Target: a band gap of 0.660 eV for WSeS (P-6m2), within 0.006 eV. Parameter: biaxial strain in the (0001) plane. Method: LDA+SOC in GPAW 26.7.0. The calculations were performed on structures previously relaxed with PBE+D3(BJ). Only the settings -3, -2, -1 and 0 % can be run.

At 0 %, the calculated value is 0.698 eV.

Starting from an end setting gave a result that is too high. The search therefore proceeds in the one direction left open, to -1 %, where the result is 0.662 eV.

The result is within the tolerance, so no further runs are needed. Total: two runs.